Which biaxial strain in the (001) plane gives NbAlFe2 (Heusler) the right mean nearest-neighbour distance

Here we're looking for the biaxial strain in the (001) plane that gives NbAlFe2 (Heusler) a mean nearest-neighbour distance of 2.5445 Å, within 0.0020 Å. The calculations are done with PET-OMat-S in UPET 0.3.1. The runs are limited to -1.5, -0.75, 0, +0.75 and +1.5 %, with nothing in between.

At 0 %, the result is 2.5628 Å.

The value so far is too high, and we know that stretching a crystal usually moves its atoms apart. That points us to -1.5 %, which gives 2.5450 Å. That does it: at -1.5 % we get 2.5450 Å, which meets the target of 2.5445 Å after two runs.